This search concerns 11 crystals that contain iron, of which one with a net spin moment per atom within 0.1 μB of 0.4 μB is to be found. Each candidate is evaluated separately in GPAW with revPBE. All structures were relaxed beforehand with PBE, and these geometries were kept for the present calculations.

For each candidate, the density of states near the Fermi level has been obtained in earlier calculations. These values are listed here.

```
candidate,DOS within 0.2 eV of the Fermi level (states/eV per atom)
MnFeCo2 (Cmm2),1.3
Ba2TaFeO6 (P4/mmm),0.2
Fe3CoB4 (Pm),0.7
AlFe2Co (P4/mmm),0.8
FeCo2Ni (P4mm),0.8
Fe3Pd (Cu3Au type),1.2
Fe3Co3Pt2 (P-4m2),1.0
FeCo2Pd (P4mm),0.8
AlFeNi2 (P4/mmm),0.8
MnFe3B4 (Pm),0.6
GaFe2Co (P4/mmm),0.7
```

The choice of candidates is guided by earlier results for crystals that contain iron, in which a higher density of states near the Fermi level mostly goes with a larger net spin moment per atom. FeCo2Pd was calculated first and yielded 1.6 μB. Since the value was above the target, MnFe3B4 was tried next, with a lower density of states near the Fermi level of 0.6 states/eV per atom. The result was 0.7 μB. To bring the value down, the search moved to a lower density of states near the Fermi level: Ba2TaFeO6, with 0.2 states/eV per atom, gave 0.4 μB. The target of 0.4 μB is thereby met within the tolerance, and this crystal is identified as the one sought.